**Biaxial strain in the (111) plane as a route to a target volume per atom in C (diamond)**

At which biaxial strain in the (111) plane does the volume per atom of C (diamond) reach 5.74 Å³, within 0.01 Å³? Calculations with PBE in ABINIT answer this. The available settings are -1, -0.5, 0, +0.5 and +1 %, and no others can be run.

At +1 %, the first value is 5.80 Å³. So far the result is too high. It is known that stretching a crystal usually gives it more volume. This points to 0 % as the next setting, which gives 5.69 Å³. By a linear estimate from the last two runs, the target lies at about +0.45 %. The next run uses the nearest setting, +0.5 %, and gives 5.74 Å³. That meets the target within the tolerance, so the search finishes with three runs.

All runs are collected here in the order they were carried out.

```
strain (%)  volume per atom (Å³)
1                           5.80
0                           5.69
0.5                         5.74
```